## Which of the crystals that contain rhodium has the desired maximum zone-centre phonon frequency without LO shift?

Calculations with PBE in the unnamed plane-wave code are used to identify which of 12 crystals that contain rhodium reaches a maximum zone-centre phonon frequency without LO shift of 132 cm⁻¹, within 10 cm⁻¹, by taking the candidates one at a time. Earlier calculations give the bulk modulus of each candidate, and these values are listed in the table below.

```
candidate           bulk modulus (GPa)
Rh2O3 (R-3c)                    224.18
RhRu3 (P-6m2)                   296.14
PtRhPb4 (I422)                   76.59
AuRhSn2 (P-3m1)                 103.03
Al2CoRh (P4/mmm)                185.27
NbRh3 (Cu3Au type)              252.60
TaRh3 (Cu3Au type)              263.13
Zn2RhRu (Heusler)               175.75
Y3ScRh4 (Im-3m)                 115.08
YRh (CsCl type)                 109.45
AlRh (CsCl type)                195.72
Co5Rh (Pmm2)                    210.92
```

For crystals that contain rhodium, earlier results suggest that the bulk modulus and the maximum zone-centre phonon frequency without LO shift tend to rise together: a higher bulk modulus mostly comes with a higher maximum zone-centre phonon frequency without LO shift. This guides the choice of candidates.

Taking Zn2RhRu first, we obtain 224 cm⁻¹. Since the value lies above the target, we turn to a crystal with a lower bulk modulus, namely Y3ScRh4 with 115.08 GPa, and obtain 199 cm⁻¹. Being above the target, the result points toward a lower bulk modulus, so we calculate PtRhPb4 (76.59 GPa) and find 135 cm⁻¹. Because this result meets the target of 132 cm⁻¹ within the tolerance, this crystal is the one the search was after.